For ZnO (zinc blende), the density should come to 5.60 g/cm³, within 0.01 g/cm³. Calculations with PBE+D3 in SIESTA determine the biaxial strain in the (001) plane needed. Calculations are available only at the following settings: -1.2, 0, +1.2 and +2.4 %.

We start at 0 % and obtain 5.56 g/cm³. The value so far is too low. Since stretching a crystal usually lowers its density, the next run moves to −1.2 %, which gives 5.60 g/cm³. The search is complete, since the result now meets the target of 5.60 g/cm³ within the tolerance. It used two runs.